Here we search 11 crystals that contain nitrogen for one with a minimum direct gap of 3.04 eV, with a tolerance of 0.10 eV. Each step is an HSEsol calculation in VASP for a single candidate. The structures used here were relaxed beforehand with PBEsol, another method. The table below gives the mean atomic mass of each candidate, which we know beforehand.

| candidate | structure | mean atomic mass (u) |
|---|---|---|
| Y4Sc3AlN8 | P2/m | 39.35 |
| YAl2GaN4 | P-42m | 33.58 |
| Ca2ZnN2 | I4/mmm | 34.71 |
| ScAlB2N4 | P3m1 | 18.70 |
| LiGe2N3 | Cmc2_1 | 32.37 |
| Sc3Al3In2N8 | C2/m | 34.84 |
| Sc5InN6 | P2/m | 35.30 |
| YSc6InN8 | C2/m | 36.59 |
| Sc2GaN3 | P-3m1 | 33.61 |
| Na3V6N11 | P4bm | 26.43 |
| MgSiN2 | R3m | 20.10 |

Among crystals that contain nitrogen, earlier results show that the minimum direct gap is mostly smaller when the mean atomic mass is higher. This guides our choice of candidate.

The first candidate is Na3V6N11, and its minimum direct gap comes out as 2.04 eV.

We are below the target, so we go to MgSiN2, whose mean atomic mass of 20.10 u is lower. This gives 2.81 eV.

To bring the value up toward the target, we try ScAlB2N4, with a lower mean atomic mass of 18.70 u. The result is 3.06 eV.

This is within the tolerance of the target, so this crystal is the one we were looking for.